Among 11 crystals of space group P2_1/m, one with an electronic permittivity of 4.77, within 0.10, is sought. Calculations use PBEsol in the unnamed code, for one candidate at a time. The following table lists the minimum direct gap of the candidates. All values come from earlier calculations.

```
candidate  minimum direct gap (eV)
CsPH2O4                        5.4
Th2BrN2Cl                      2.5
Lu2Si2O7                       5.0
HfTiO4                         3.6
Sc2Si2O7                       4.7
Si2CN4                         2.4
KClO3                          5.4
NaHO                           3.0
Y2Si2O7                        5.3
TiSnO3                         2.1
La2Si2O7                       4.9
```

For crystals of space group P2_1/m, a larger minimum direct gap mostly goes with a lower electronic permittivity. The search uses this trend to pick candidates.

For NaHO, the first candidate, the electronic permittivity is 2.43. The result is too low. We turn to a smaller minimum direct gap and choose TiSnO3 (2.1 eV). It yields 6.11. From the last two results, a linear estimate gives a minimum direct gap of about 2.4 eV. Among the remaining crystals, Si2CN4 is nearest, at 2.4 eV. The calculation gives 4.82. This is the crystal that was sought.